Selecting a crystal by change in volume per atom from point defects in crystals that contain selenium

A change in volume per atom of 0.54 %, within 0.09 %, is the target for a search among 8 point defects in crystals that contain selenium. The calculations use SevenNet-0 in SevenNet, one candidate after another.

From earlier calculations, the candidates have the following values of distance to the site's neighbours:

| candidate | crystal structure | defect | mean distance to neighbours (Å) |
|---|---|---|---|
| Mg4CdTe4Se | R-3m | Bi-doped, cell of 30 atoms | 3.04 |
| TaPbSe2 | P-6m2 | 25% W | 2.59 |
| InCuSe2 | I-42d | Si-doped, cell of 32 atoms | 2.37 |
| SnSe | rock salt | Pb-doped, cell of 32 atoms | 3.06 |
| InCuSeS | P3m1 | Zr-doped, cell of 36 atoms | 2.51 |
| MgSe | R3m | P-doped, cell of 24 atoms | 2.50 |
| Ca6Pb2SeN | Fm-3m | P-doped, cell of 40 atoms | 2.75 |
| MgZnSe2 | R3m | Al-doped, cell of 28 atoms | 2.45 |

Earlier results for point defects in crystals that contain selenium show that those with a larger distance to the site's neighbours mostly have a larger change in volume per atom. This guides the choice among the candidates.

Starting with P-doped MgSe, the result is −0.07 %. Since the value lies below the target, P-doped Ca6Pb2SeN is chosen next for its larger distance to the site's neighbours of 2.75 Å. It yields −0.12 %. For P-doped Ca6Pb2SeN, the result moved the wrong way. The distance to the site's neighbours is therefore not the only guide. Since the value lies below the target, Bi-doped Mg4CdTe4Se is chosen next for its larger distance to the site's neighbours of 3.04 Å. It yields 0.50 %. This is the crystal that was looked for, and the search stops here.